The question is which strain along [010] under uniaxial stress gives TiSi2 (Fddd) a density of 4.038 g/cm³, to within 0.005 g/cm³. I answered it with PBE calculations in VASP. Runs are only available at -1.5, -0.75, 0, +0.75 and +1.5 %.

Starting at 0 %: 4.066 g/cm³. Since stretching a crystal usually lowers its density and the value so far is too high, +0.75 % is the next setting to try. It gives 4.040 g/cm³. That is within the tolerance, so the search stops here.